We seek the strain along [11-20] under uniaxial stress at which GaAlN2 (P3m1) has a mean nearest-neighbour distance of 1.9035 Å, to within 0.0004 Å, and we use PET-MAD-S 1.6 in UPET to find it. The setting must come from the list -2.25, -1.5, -0.75 and 0 %, as these are the only values at which a run is possible.

We begin at 0 % and obtain 1.9063 Å. So far the value is too high. Given that stretching a crystal usually moves its atoms apart, the search turns to −0.75 %, where the calculation yields 1.9038 Å. This meets the target 1.9035 Å within the tolerance and ends the search after two runs.